To find the biaxial strain in the (001) plane giving Ni2P2O7 (P2_1/c) an in-plane stress of -2.1 GPa (tolerance 0.4 GPa), a series of PBEsol calculations was carried out in VASP. The settings open to calculation are limited to -2, -1, +1 and +2 %.

The first run, at -2 %, gives -4.5 GPa. At this stage the result is too low. It is known that more stretching needs more tensile stress, so the search moved to -1 %, which gave -2.2 GPa. That is close enough to the target of -2.1 GPa, and the search stops after two runs.